It is to be determined at which share of Te replaced by Se the mean nearest-neighbour distance of GeTe (R3m) is 2.809 Å, with a tolerance of 0.008 Å. LDA calculations in CP2K 2026.2 are used for this. Runs are possible at 0, 25, 50, 75 and 100 % and at no other settings.

A first run was made at 75 %, giving 2.649 Å. A second run at 25 % was needed, because the value was too low and one run alone gives no direction. It yielded 2.707 Å. The direction of the last step was correct, but it did not go far enough. At 0 %, further on, 2.804 Å was obtained. The tolerance is met, so the search is ended here.

All runs described above are listed below in the order in which they were carried out.

| share replaced (%) | mean nearest-neighbour distance (Å) |
|---|---|
| 75 | 2.649 |
| 25 | 2.707 |
| 0 | 2.804 |